Goal: a lattice parameter a of 4.2023 Å ± 0.0060 Å for Ba2TiPbO6 (P4/mmm), by varying the pressure. Calculations: SevenNet-0, SevenNet 0.13.0. The available settings are 0, 2.5, 5, 7.5 and 10 GPa, and no others.

The run at 0 GPa comes out at 4.2154 Å. Because pressure usually shortens the lattice parameters, a value that is too high calls for 2.5 GPa. Result: 4.1860 Å. Between neighbouring settings 0 GPa and 2.5 GPa the result passes 4.2023 Å without coming within the tolerance. Best: 0 GPa, 4.2154 Å. Interpolated estimate: about 1.1 GPa.